**Matching a set formation energy among crystals that contain calcium**

Which of 14 crystals that contain calcium has a formation energy of -0.8008 eV/atom, within 0.1000 eV/atom? The formation energy is calculated with HSE06 in the unnamed code, one candidate at a time.

Earlier calculations give the following volume per atom for the candidates.

| candidate | structure | volume per atom (Å³) |
|---|---|---|
| CaSnF6 | Fm-3m | 18.85 |
| Ca2AlAgTe4 | I-42m | 37.48 |
| Ca6SiGeO2 | P4/mmm | 20.89 |
| Sr4Ca2Li3Pt3 | P1 | 31.57 |
| Ca2SnO4 | Pbam | 13.01 |
| CaTiF6 | Fm-3m | 17.58 |
| Ca2GaAgTe4 | I-42m | 37.58 |
| Ca2Cr2O5 | P4/mmm | 11.90 |
| Ba2SrCaCu4Bi4 | C2/m | 28.70 |
| Sr3CaO4 | Pm-3m | 16.36 |
| Ca2Ge3O8 | C2/m | 11.62 |
| Ca2ScRuO6 | Fm-3m | 12.19 |
| CaAu2Sn2 | C2/m | 24.55 |
| CaAl4As4Se | R3m | 24.85 |

Earlier results for crystals that contain calcium show that those with a larger volume per atom mostly have a higher formation energy. This guides the choice here.

Ba2SrCaCu4Bi4 is run first and yields -0.6894 eV/atom. That is too high, so a crystal with a smaller volume per atom is next: CaAl4As4Se, at 24.85 Å³. It gives -0.8074 eV/atom. This is the crystal the search was for, and no further candidate is checked.